Effective electron mass screening across crystals of four elements

Target: an effective electron mass of 0.370 mₑ, within 0.020 mₑ, among 9 crystals of four elements. Each candidate is calculated separately with PBEsol in VASP 6.6.1. The candidates and their band gap, taken from earlier calculations:

```
candidate	band gap (eV)
ZrGe2SnO6 (R3m)	2.20
Rb2TaNbO6 (Fm-3m)	1.69
NaLaTi2O6 (P4/mmm)	1.93
Cs4Pb4Br11Cl (Pm)	2.78
Al3Ga2BAs6 (P31m)	0.60
Mg4ZnCdTe6 (Cm)	1.75
KLa2TaO6 (P2_1/c)	4.07
KInBrCl (P4mm)	2.39
LiZn3SbO6 (R-3c)	1.53
```

In earlier results for crystals of four elements, band gap and effective electron mass mostly rise together, with a larger band gap corresponding to a larger effective electron mass. Candidates are chosen accordingly. Run 1: NaLaTi2O6, effective electron mass 0.598 mₑ. Too high. Moving to a smaller band gap, LiZn3SbO6 (1.53 eV) is calculated next and gives 0.237 mₑ. The straight line through the two latest results reaches the target near a band gap of 1.68 eV. The nearest candidate left is Rb2TaNbO6, at 1.69 eV, which gives 0.384 mₑ. With a deviation from 0.370 mₑ inside the tolerance, this crystal is the one sought.